Calculations with PBEsol in VASP 6.6.1 were used to find the share of W replaced by Fe giving W (bcc) a density of 10.2 g/cm³, within 0.7 g/cm³. No runs were possible between or beyond the listed settings, which were 0, 25, 50, 75 and 100 %.

A first run at 100 % gave 8.6 g/cm³. With the first run already at the end of the available settings and its result too low, only one side was left to search. The run at 75 % followed and gave 12.2 g/cm³. No setting met the tolerance. The target of 10.2 g/cm³ lay between the results for the neighbouring settings 75 % and 100 %, but neither was close enough. The closer of the two was 100 %, with 8.6 g/cm³. A straight line between the two results reached the target at about 89 %.